Calculations with PBEsol, run in GPAW 26.7.0, are used to find the biaxial strain in the (100) plane that gives TiSiO4 (P2) a band gap of 4.08 eV within 0.01 eV. Only the settings -3, -1.5, 0, +1.5 and +3 % are available for runs.

The search begins at 0 %, with a result of 4.02 eV. The result falls short of the target. To find which way to go, a further run is made at +3 %, which gives 3.88 eV. A straight line through the last two runs reaches the target at about -1.3 %. The nearest setting available is -1.5 %, which gives 4.06 eV. The last step did not go far enough. Continuing to -3 % gives 4.08 eV. This value meets the tolerance, and no further runs are needed.